**Search among crystals of space group I-42d for a given minimum direct gap**

The question is which of 10 crystals of space group I-42d has a minimum direct gap of 3.55 eV, within 0.10 eV. The minimum direct gap is calculated for one candidate at a time with HSE06@PBE in GPAW. Prior to these calculations, the geometries were relaxed using another method, PBE.

The following table lists the mean atomic mass of the candidates, which is known beforehand.

```
candidate  mean atomic mass (u)
ZrSe2                        83
ZnBeO2                       27
MgSnN2                       43
MgHfN2                       58
LiInTe2                      94
CdGeP2                       62
GaAgTe2                     108
CdBi2S4                      94
SiPbC2                       65
InBN2                        38
```

For crystals of space group I-42d, earlier results show that a higher mean atomic mass mostly goes with a smaller minimum direct gap. This was used to guide the choice.

CdGeP2 was calculated first and gives 1.32 eV.

Too low a value is obtained, so the search moves to a lower mean atomic mass. ZnBeO2, at 27 u, gives 4.44 eV.

A linear estimate from the last two results places the target near a mean atomic mass of 37 u. The closest remaining candidate is InBN2, at 38 u, which gives 2.87 eV.

No crystal meeting the criterion was identified in three runs. The required mean atomic mass is estimated to lie between 27 u and 38 u, judging from the results obtained and the rule followed in the search. None of the candidates not yet computed has a value in that range. The best result was recorded for InBN2: 2.87 eV.